In this search, the setting that changes is the strain along [001] under uniaxial stress, and the goal is a volume per atom of 11.85 Å³ for SiGe3C4 (P-43m), within 0.01 Å³. All runs use SevenNet-0 in SevenNet. Only the following settings can be computed: -1, 0, +1 and +2 %.

We begin at +1 %, which gives 11.80 Å³.

With the current result too low, physics offers a clear hint: stretching a crystal usually gives it more volume. Following that hint, the search moves to +2 %, which gives 11.85 Å³.

The target of 11.85 Å³ has now been reached closely enough, and the search finishes after two runs.